The task is to find the share of Cl replaced by Br at which AuCl (I4_1/amd) has a lattice parameter a of 6.9710 Å. A deviation of 0.0100 Å is allowed. Each run uses PBE+D3(BJ) in VASP 6.6.1. The runs are limited to 0, 25, 50, 75 and 100 %.

A first run at 100 % gives 7.0255 Å.

The first run used the setting at one end of the range, and its result was too high. Only settings on one side of it are left. The next run uses 75 %. It gives 6.9732 Å.

This result matches 6.9710 Å within the tolerance. So the search is complete.